The question is at which share of N replaced by P the mean nearest-neighbour distance of YAl3N4 (Cm) reaches 2.20 Å, within 0.02 Å. I answer it with MACE-MPA-0 calculations in MACE. Keep in mind that the setup allows 0, 25, 50, 75 and 100 % and nothing else.

The first result, at 50 %, is 2.07 Å.

Too low so far, and one point does not show which way to move. A second run at 25 % gives 1.99 Å.

Going by a straight line through the last two points, the target lies at about 91 %. So I take 100 %, the nearest setting, which gives 2.41 Å.

Since the runs at 50 % and 100 % bracket the target, I run 75 % in between and get 2.19 Å.

That is within the tolerance, and the search stops here.

Interpolating between the results, I estimate exactly 2.20 Å at about 76.1 %.